A target volume per atom of 24.819 Å³ for Ge7Sn (P3m1), within 0.090 Å³, is approached by varying the biaxial strain in the (0001) plane, with each run computed using GFN1-xTB in tblite. The search was confined to the discrete settings -3, -1.5, 0, +1.5 and +3 %.

A value of 25.263 Å³ results from the initial calculation at 0 %. -3 % was tried next, because the value so far was too high and stretching a crystal usually gives it more volume. It gave 24.364 Å³. The target is estimated at roughly -1.5 % by a straight line through the last two points. The calculation is performed at the nearest available setting, -1.5 %, giving 24.792 Å³. The result falls within the tolerance, and the search was terminated at this point.